Selecting from crystals of space group Cmmm by density

Among 11 crystals of space group Cmmm, which one has a density of 3.5 g/cm³ (within 0.2 g/cm³)? We compute candidates singly with PET-OMat-S in UPET. For each candidate, the mean atomic mass is already known:

```
candidate,mean atomic mass (u)
Ni3PtSi8,50
Al3RhRu2,64
Fe7NiPt8,126
MgFeF4,26
Ge3SnSe4,82
HfVO4,49
NbWSi4,65
NbAl6W,55
NiCu7,63
NbAl,60
Ti2AlCu,47
```

To choose candidates, we use a trend from earlier results: among crystals of space group Cmmm, a higher mean atomic mass mostly comes with a higher density.

The search begins with Ge3SnSe4 and obtains 5.6 g/cm³.

We need a lower mean atomic mass and take NbWSi4, with 65 u. It returns 7.6 g/cm³.

The rule of thumb fails for NbWSi4: its result moves away from the target. The mean atomic mass is not all that counts, and the search continues. Since the value is too high, we choose Ti2AlCu, with a lower mean atomic mass of 47 u, and obtain 5.1 g/cm³.

Fitting a straight line to the last two results places the target at a mean atomic mass of about 35 u. MgFeF4, at 26 u, is the closest of those left, and its result is 3.6 g/cm³.

The result satisfies the target 3.5 g/cm³, so the search ends here. It takes four runs.